We search 15 films that contain gallium for a surface energy of 0.421 J/m², allowing 0.100 J/m². The candidates are calculated one after another with r2SCAN+D3(BJ), using the unnamed plane-wave code.

The mean nearest-neighbour distance of the candidates, from earlier calculations, is as follows.

```
candidate         crystal structure    film  mean nearest-neighbour distance (Å)
Sc4AlGaN6(010)                 C2/m   4.6 Å                                2.093
GaHgSbTe(11-20)                 R3m   8.9 Å                                2.657
Al2GaInN4(100)                  I-4  11.3 Å                                1.880
AlGa4P5(100)                   Imm2   7.8 Å                                2.325
GaInP2(11-20)                  P3m1   8.0 Å                                2.376
GaInO3(10-11)                   R-3   8.6 Å                                1.914
Al3GaO6(11-20)                  R-3   9.8 Å                                1.803
InGaZnO4(11-20)                 R3m   6.6 Å                                1.929
ScGaCu2O4(11-20)              P-3m1   4.6 Å                                1.848
GaAlN2(100)                   P-4m2   7.9 Å                                1.863
AlGaInAs3(010)                 Imm2   8.3 Å                                2.467
GaAlP2(110)                   I-42d   3.9 Å                                2.278
Ga3Sb2P(010)                   Imm2  18.7 Å                                2.451
Ga2SiGeO7(010)                   Cm   4.1 Å                                1.760
GaInS3(11-20)                   R3c   9.5 Å                                2.314
```

In films that contain gallium, as earlier results show, the surface energy is mostly lower where the mean nearest-neighbour distance is larger. This points to which candidate to take.

1. For the first candidate, GaInP2(11-20), the calculation gives 0.780 J/m².
2. The value exceeds the target, which points to a crystal with a larger mean nearest-neighbour distance. AlGaInAs3(010) has 2.467 Å, and its calculation gives 0.828 J/m².
3. This runs against the rule of thumb: AlGaInAs3(010) takes us further from the target. Other factors besides the mean nearest-neighbour distance play a part, so the search goes on. To bring the value down, we pick a crystal whose mean nearest-neighbour distance is larger: GaHgSbTe(11-20), at 2.657 Å. The result is 0.406 J/m².

This crystal meets the target of 0.421 J/m² within the tolerance, so it is the one we wanted.